Among 9 crystals that contain indium, the aim is to find one whose effective electron mass equals 0.11 mₑ to within 0.01 mₑ. Candidates are calculated one after another with r2SCAN in the unnamed plane-wave code. Earlier calculations provide the band gap for all candidates. These values are collected below.

| candidate | structure | band gap (eV) |
|---|---|---|
| InP | zinc blende | 1.029 |
| Y2Sc2InN5 | C2/m | 1.154 |
| Al2Ga3In2BP8 | Pm | 1.042 |
| Al2Ga3InN6 | P31m | 2.564 |
| Mg2AlInO5 | P6_3/mmc | 3.269 |
| InAlN2 | R3m | 1.236 |
| ScAl2InO6 | R3 | 4.190 |
| LiInTe2 | R3m | 0.369 |
| Y2InN3 | P-3m1 | 1.704 |

Among crystals that contain indium, a larger band gap mostly goes with a larger effective electron mass, according to earlier results. The search makes use of this.

The calculation for Al2Ga3In2BP8, taken first, yields 0.35 mₑ.

The result lies above the target. The search therefore moves to LiInTe2, whose band gap is smaller at 0.369 eV, and obtains 0.11 mₑ.

This crystal matches the target 0.11 mₑ, so the search stops here after two runs.